Picking one of the crystals with the half-Heusler structure by its volume per atom

We search 15 crystals with the half-Heusler structure for one with a volume per atom of 12.456 Å³, give or take 0.600 Å³, running PBEsol in GPAW for one candidate at a time.

The table below gives the mean atomic mass, known in advance, for each candidate.

```
candidate  mean atomic mass (u)
SrMgGe                       62
BaIBr                       115
ZnHgAs                      114
InCuPt                      124
TiNiSb                       76
CrNiSb                       77
InAgAu                      140
NiCuPt                      106
AlGaCu                       53
LiGaGe                       50
ZnNiSb                       82
ZnAuAs                      112
CoNiSi                       49
MnPtSb                      124
ZrCoAs                       75
```

The choice follows a trend from earlier results: in crystals with the half-Heusler structure, the mean atomic mass and volume per atom mostly rise together, so a higher mean atomic mass points to a larger volume per atom.

CrNiSb goes first, with a volume per atom of 16.214 Å³.

The result lies above the target. Next is SrMgGe, whose mean atomic mass is lower (62 u), and it yields 28.336 Å³.

SrMgGe breaks the expected trend and moves the value away from the target. We note that the mean atomic mass is not everything and continue. Since the value is too high, we try CoNiSi, which has a lower mean atomic mass (49 u). Result: 12.450 Å³.

That matches 12.456 Å³, and the search ends with this crystal after three runs.